Finding the share of Ga replaced by Al at which Ga6In2As5N3 (Pm) reaches a target formation energy

This section seeks the share of Ga replaced by Al that brings the formation energy of Ga6In2As5N3 (Pm) to -0.4929 eV/atom, within 0.0200 eV/atom. The calculations are done with PET-MAD-S 1.6 in UPET. Only the settings 0, 33.3, 66.7, 83.3 and 100 % were available for the runs.

A first run is made at 100 % and gives -0.5496 eV/atom. Because the opening run already used the outermost setting and came out too low, the search could move in one direction only. The next run used 83.3 %, with the result -0.4931 eV/atom. Since this result is close enough to the target of -0.4929 eV/atom, the search ends.